Objective: a mean nearest-neighbour distance of 2.9688 Å ± 0.0070 Å for Sr2IBr3 (P-6m2), reached by adjusting the share of Br replaced by Cl. Method: r2SCAN, run in VASP 6.6.1. The available settings are limited to 0, 33.3, 66.7 and 100 %, and no runs are possible in between.

A first run at 0 % gives a value of 3.0098 Å.

With 66.7 %, the next run gives 2.9475 Å. This follows from the first run, which used the outermost setting and returned a value that was too high, so only one side of the range was left to search.

By a linear estimate the target lies at about 44 %. The nearest setting, 33.3 %, is run next and gives 2.9845 Å.

Outcome: no setting found. The results for the neighbouring settings 33.3 % and 66.7 % enclose the target, 2.9688 Å, but each lies outside the tolerance. Of the two, 33.3 % comes closest with 2.9845 Å, and interpolating linearly gives the target at roughly 47 %.